Finding the biaxial strain in the (0001) plane for a set in-plane stress in Ga2In5As6P (R3m)

The task is to find the biaxial strain in the (0001) plane that brings the in-plane stress of Ga2In5As6P (R3m) to −1.9 GPa, within 0.2 GPa. Each run uses PBEsol in VASP. Only the settings -1.5, -0.75, +0.75 and +1.5 % are available for this search.

The search begins at +1.5 %, which yields 1.8 GPa. So far the result is too high, and more stretching needs more tensile stress. The next run therefore uses −0.75 % and yields −1.0 GPa. A linear estimate from the last two runs puts the target near −1.47 %. The run at −1.5 %, the closest setting available, gives −1.9 GPa. This lies within the tolerance, so the search stops here.

For reference, the table lists each run in the order in which it was performed.

```
strain (%)  in-plane stress (GPa)
1.5                           1.8
−0.75                        −1.0
−1.5                         −1.9
```